Our question: at what pressure does the density of GaInTeSe (P2/m) reach 6.57 g/cm³, within 0.02 g/cm³? We answer it with r2SCAN calculations in VASP 6.6.1. The available settings are 0, 1, 2 and 3 GPa. No values in between can be computed here.

First try: 0 GPa. This gives 6.29 g/cm³. We are too low at the moment. Recall that pressure raises the density. This points us to 1 GPa, which gives 6.43 g/cm³.

Fit a straight line to the last two points. The target falls at roughly 2.0 GPa. So we run at 2 GPa, the nearest setting. We get 6.56 g/cm³. That meets the tolerance. No further runs are needed.